**Finding the thickness of a film with (11-20) faces that gives FeNi (WC type) a chosen mean nearest-neighbour distance**

We want to find the thickness of a film with (11-20) faces at which FeNi (WC type) has a mean nearest-neighbour distance of 2.399 Å, within 0.001 Å. To find it, we use calculations with PBEsol, carried out in GPAW. Calculations are available only at the following settings: 4.9, 6.2, 7.4 and 8.6 Å.

The first run, at 8.6 Å, gives 2.428 Å.

Since the first run already sat at one end of the range of settings and its value was too high, the remaining candidates all lie on one side of it. Of these, 7.4 Å comes next, and it gives 2.421 Å.

We are closer now, though not yet there, so we go on in the same direction to 6.2 Å. This gives 2.413 Å.

The change was in the right direction but not large enough. So we move further, to 4.9 Å, which gives 2.398 Å.

This lies close enough to the target, and we stop here.